For LuAlO3 (P6_3/mmc), a density of 7.358 g/cm³ is targeted, with a tolerance of 0.006 g/cm³. The biaxial strain in the (10-10) plane is varied, and each setting is calculated with r2SCAN in VASP. The search is restricted to -1.5, -1, -0.5 and 0 %, since runs are possible at these settings alone.

The first run, at 0 %, gives 7.319 g/cm³.

It is known that stretching a crystal usually lowers its density. With the current value too low, this fixes the side on which the next setting lies. The run at -1 % gave 7.393 g/cm³.

A straight line through the last two runs reaches the target at about -0.53 %. The nearest available setting is -0.5 %, which gives 7.356 g/cm³.

The target was 7.358 g/cm³, and this result lies within the tolerance. The search therefore ends.